Using PBEsol in GPAW 26.7.0, I searched for the shear strain between [100] and [010] at which CoCuAu2 (C2/m) has a mean nearest-neighbour distance of 2.61 Å, with a tolerance of 0.01 Å. Only a fixed set of settings was available for the calculations, namely 0, +2.25, +4.5 and +6.75 %, so the answer has to be one of these.

I started at +4.5 %, which gives 2.63 Å. This is too high, and one run does not show which way to go, so a second run was made at 0 %. It gives 2.67 Å.

A straight line through the last two runs reaches the target at about +6.8 %. The nearest available setting is +6.75 %, which gives 2.61 Å. As this falls within the tolerance, no further runs were needed.